At which share of Al replaced by In does Al6SbAs3P2 (Cm) have a longitudinal speed of sound of 4.51 km/s? A deviation of up to 0.08 km/s is accepted. The search uses PBE calculations run in the unnamed plane-wave code. The set of accessible settings is limited to 16.7, 66.7, 83.3 and 100 %.

The first setting is 83.3 %. It yields 4.22 km/s. This value is too low. One run does not show which way to go. A second run is therefore made at 66.7 %. It gives 4.48 km/s. This matches the target of 4.51 km/s closely enough. The search ends.